From a pool of 10 crystals of space group P-62m that contain sulfur, one candidate at a time is calculated with PET-OMAD-S in UPET, with the goal of finding an elastic constant C11 of 229.63 GPa to within 10.00 GPa. The table below gives the volume per atom of each candidate, taken from previous calculations.

| candidate | volume per atom (Å³) |
|---|---|
| Hf3Bi2S3 | 23.3 |
| Re3Sb2S3 | 17.7 |
| Re3As2S3 | 15.7 |
| Hf3Sb2S3 | 22.2 |
| Re3S3N2 | 12.4 |
| Re3Bi2S3 | 19.0 |
| Lu3CuTe2S3 | 35.0 |
| Hf3As2S3 | 19.8 |
| Re3P2S3 | 14.6 |
| CsKS2 | 34.2 |

Earlier results for crystals of space group P-62m that contain sulfur indicate that those with a larger volume per atom mostly have a lower elastic constant C11, and this trend guides the choice of candidates. The initial calculation, for Hf3Bi2S3, returns an elastic constant C11 of 166.36 GPa. With the value too low, a smaller volume per atom is sought, and Re3Bi2S3 (19.0 Å³) is selected. It returns 271.40 GPa. The last two results, joined by a straight line, point to a volume per atom of about 20.7 Å³. Among the candidates left, Hf3As2S3 is nearest, with 19.8 Å³, and gives 229.80 GPa. The result agrees with 229.63 GPa within the tolerance, so this crystal is the one sought.